**Search among crystals of three elements for a target mean nearest-neighbour distance**

The aim is to find, among 14 crystals of three elements, one with a mean nearest-neighbour distance of 2.6911 Å ± 0.0600 Å. Candidates are calculated one by one with PBE in Quantum ESPRESSO.

We already have the mean atomic mass for every candidate, as follows.

```
candidate,mean atomic mass (u)
SnPb4Se5 (I4/mmm),134.2
GaInN2 (R3m),53.1
MgZnSe2 (R3m),61.9
Cs2IBr (P4/mmm),118.2
NaLiTe2 (P6_3/mmc),71.3
Ga8P3N5 (P3m1),45.0
VCo2Sn (Heusler),71.9
FeSeS (Pmn2_1),55.6
Ti2SiGe (C2/m),49.1
KTlI2 (P-3m1),124.3
Cr2HF (P-4m2),31.0
Mg3PbF8 (Pm-3m),36.0
K5NaSe3 (P-62m),50.6
CrBi2O6 (I-42m),62.9
```

The choice is guided by earlier results for crystals of three elements. In these, the mean nearest-neighbour distance is mostly larger where the mean atomic mass is higher.

We start with Ga8P3N5, which gives 2.0690 Å.

The result falls short of the target. We move to VCo2Sn, with a higher mean atomic mass of 71.9 u, and get 2.6050 Å.

The value is below the target, so we pick a higher mean atomic mass. Cs2IBr has 118.2 u and gives 3.8890 Å.

The search stopped after three runs. According to the results and the search rule, the wanted mean atomic mass lies between 71.9 u and 118.2 u. No untried candidate has a mean atomic mass in this range. The closest result was 2.6050 Å, for VCo2Sn.